At which share of Te replaced by S does the lattice parameter c of MgTe (wurtzite) reach 6.654 Å, within 0.050 Å? We answer this with PBEsol calculations in the unnamed code. Runs are possible only at 0, 25, 50, 75 and 100 %.

A first calculation at 50 % yields 6.893 Å. The value is above the target. To find the direction, we run at 100 % and get 6.420 Å.

Drawing a straight line through the last two results gives about 75 %. At 75 %, the nearest setting, the result is 6.675 Å. This lies within the tolerance. The search stops here, after three runs.